**Finding a target mean nearest-neighbour distance among crystals that contain indium**

In this exercise I search 11 crystals that contain indium for a mean nearest-neighbour distance of 2.848 Å, within 0.030 Å, calculating one candidate at a time with PBEsol in VASP.

The following table gives the known mean atomic mass of every candidate.

```
candidate       structure  mean atomic mass (u)
InAu5                Pmm2                183.28
ScAlIn2N4            P2/m                 44.70
InBSbN                R3m                 65.35
AlGa2InAs4             Cm                 72.62
Sc2GaIn3Cu6O12      P-31m                 44.89
InCu2Pd2SnBi2        P3m1                123.93
Sc4InN5            I4/mmm                 36.47
Y3Al4InO12             R3                 34.07
InSbTe2S               Pm                104.77
InPN2                P3m1                 43.45
Ga2In5As7             R3m                 88.43
```

Earlier results for crystals that contain indium show that those with a higher mean atomic mass mostly have a larger mean nearest-neighbour distance. I use this to choose the next candidate.

1. I begin the search with InCu2Pd2SnBi2 and obtain 2.670 Å.
2. Too low. The next candidate should have a higher mean atomic mass, so I pick InAu5 (183.28 u), which gives 2.853 Å.

It matches the target of 2.848 Å within the tolerance, so this is the crystal I was looking for.